Searching crystals that contain oxygen for a crystal with a given density

Which of 14 crystals that contain oxygen has a density of 6.415 g/cm³, within 0.100 g/cm³? We calculate the density one candidate at a time with CHGNet 0.3.0 in the chgnet package. For every candidate, the mean atomic mass is known in advance. The table lists it.

```
candidate  structure  mean atomic mass (u)
SrO        rock salt                 51.81
RuWO5           Amm2                 52.13
NbMoO5          Amm2                 38.41
In2O3           R-3c                 55.53
Hf2TiTaO8         P2                 59.48
SrFeCO2       P4/mmm                 37.49
La2CoSnO6      Fm-3m                 55.15
TiSiO4          Cmmm                 23.32
V2O5            Pmmn                 25.98
Sr2MgMoO6       I4/m                 39.15
SnO2            Pa-3                 50.24
Ni3GeS4O       P-6m2                 43.66
CaCdO2        P4/mmm                 46.12
FeNi2O3        P-3m1                 36.87
```

The search relies on earlier results for crystals that contain oxygen, in which a higher mean atomic mass mostly comes with a higher density.

First we calculate SrO and obtain 4.882 g/cm³. The last value lies below the target, so the next candidate needs a higher mean atomic mass. We choose Hf2TiTaO8 (59.48 u), which gives 7.331 g/cm³. By linear estimate from the last two results, the target lies near a mean atomic mass of 56.61 u. The closest remaining candidate, In2O3 at 55.53 u, gives 6.955 g/cm³. We are above the target and move to a lower mean atomic mass: RuWO5, at 52.13 u, yields 6.399 g/cm³. This is the crystal in question, and the search ends after four runs.